This section describes a search among 9 crystals of space group P4/mmm for a net spin moment per atom of 1.98 μB (tolerance 0.04 μB). Candidates were calculated sequentially with AM05 in SIESTA. Structural relaxation had been carried out with PBE before the present calculations. Earlier calculations provide the density of states near the Fermi level for every candidate. These values are collected in the following table.

| candidate | DOS within 0.2 eV of the Fermi level (states/eV per atom) |
|---|---|
| MnGa | 0.5 |
| Mn3Zn2Al | 0.8 |
| Fe2NiRu | 1.8 |
| BaFe2PbO6 | 0.2 |
| Fe2CoNi | 1.2 |
| CaFe2PbO6 | 0.2 |
| Al2CoCu | 0.5 |
| SrFe2PbO6 | 0.2 |
| FePd | 0.7 |

The choice of the next candidate draws on earlier results for crystals of space group P4/mmm, in which a higher density of states near the Fermi level was mostly accompanied by a larger net spin moment per atom. The first calculation, for FePd, yields a net spin moment per atom of 1.66 μB. The value lies below the target. The next candidate, Mn3Zn2Al, has a higher density of states near the Fermi level of 0.8 states/eV per atom and yields 1.39 μB. Contrary to the expected trend, Mn3Zn2Al moves the result away from the target, so the density of states near the Fermi level cannot be the sole guide. As the result falls short of the target, we turned to Fe2CoNi, whose density of states near the Fermi level is higher (1.2 states/eV per atom). The calculated value is 2.00 μB. This is the crystal sought, identified after three runs.